Using LDA in SIESTA 5.4.2, we search for the biaxial strain in its plane at which the film height of CdSnTeSe (single layer) equals 4.96 Å within 0.01 Å. You can only run the calculation at the following settings: -1, 0, +1 and +2 %.

Our first run is at 0 %. The result is 5.10 Å. Too high so far. Since one run says nothing about the direction, we add a run at +1 %. It gives 5.03 Å.

A straight line through the last two runs reaches the target at about +2.0 %. The nearest available setting is +2 %, which gives 4.96 Å. That is close enough: +2 % gives 4.96 Å, within the tolerance. The search is finished after three runs.